Progress on matching a set volume per atom among crystals that contain germanium

Our aim was to identify, among 15 crystals that contain germanium, a crystal with a volume per atom of 9.909 Å³ to within 0.700 Å³. Each candidate's volume per atom was calculated in turn with PBEsol in GPAW. The following table lists the candidates together with their mean atomic mass, known in advance.

```
candidate    structure  mean atomic mass (u)
TiGeO4          P2_1/c                 30.75
V2GePbO6         Fm-3m                 47.77
NaTlGeF6         F-43m                 46.00
CoRu3Si2Ge2         Pm                 70.45
SrRhGe3           I4mm                 81.68
HfTiSiGe        P2_1/m                 81.77
Zr3Ge4Sn         P-43m                 85.36
Si3GeSn2          P3m1                 65.72
GePbSeS         Pmn2_1                 97.72
Fe3GeC           Pm-3m                 50.44
GePb3             C2/m                173.56
Si4Ge5Pb            Cm                 68.27
Nb2GeC        P6_3/mmc                 67.61
Si4GePb2C5          Cm                 54.95
Ga2GeS           I-42d                 61.03
```

Within crystals that contain germanium, earlier results show the mean atomic mass and the volume per atom rising together for the most part, with a higher mean atomic mass mostly meaning a larger volume per atom, and this informed the order of the search.

The search opened with Si4GePb2C5, which gave 14.062 Å³.

Since the value lay above the target, the next candidate was TiGeO4, which has a lower mean atomic mass of 30.75 u, and its calculation returned 9.954 Å³.

This is the crystal that was sought, so the search ended here after two runs.